12 crystals of space group F222 are candidates. Target maximum zone-centre phonon frequency without LO shift: 249 cm⁻¹, within 8 cm⁻¹. Each is calculated in turn with PET-OMat-S in UPET 0.3.1. The table gives the bulk modulus of each candidate, taken from earlier calculations.

```
candidate	bulk modulus (GPa)
ZrHfSi4	123.5
TiWSi4	179.1
ZnCdBi4	27.0
TiVSi4	157.2
ZrTiSi2Ge2	116.2
TiNiSi4	134.5
TiVSi2Ge2	140.3
TiVGe4	121.7
HfSiGe	123.7
VSiGe	154.0
VMoSi2Ge2	163.2
ZnCdAs4	37.1
```

For crystals of space group F222, earlier results link a higher bulk modulus mostly to a higher maximum zone-centre phonon frequency without LO shift, which guides the next choice.

Run 1 is VMoSi2Ge2, with maximum zone-centre phonon frequency without LO shift at 393 cm⁻¹.

To bring the result down, ZrTiSi2Ge2 was tried, having a lower bulk modulus of 116.2 GPa. It gives 306 cm⁻¹.

The result is too high, so ZnCdAs4 follows, its bulk modulus lower at 37.1 GPa. Result 245 cm⁻¹.

It is within tolerance, so this is the crystal sought.